### Search over biaxial strain in the (001) plane for the wanted volume per atom of AlPtW6 (Pm-3)

We want the biaxial strain in the (001) plane at which the volume per atom of AlPtW6 (Pm-3) comes to 15.454 Å³, give or take 0.020 Å³, and we are finding it with PET-OMAD-S in UPET 0.3.1. The available settings are 0, +0.5, +1 and +1.5 %, and nothing in between can be run.

Starting from 0 %, we get 15.348 Å³. Our current value is too low, and stretching a crystal usually gives it more volume. That tells us which side to search, so the next setting was +0.5 %, giving 15.462 Å³.

This meets the target of 15.454 Å³ within the tolerance, and the search is finished. By interpolation between the runs, exactly 15.454 Å³ lies at about +0.465 %.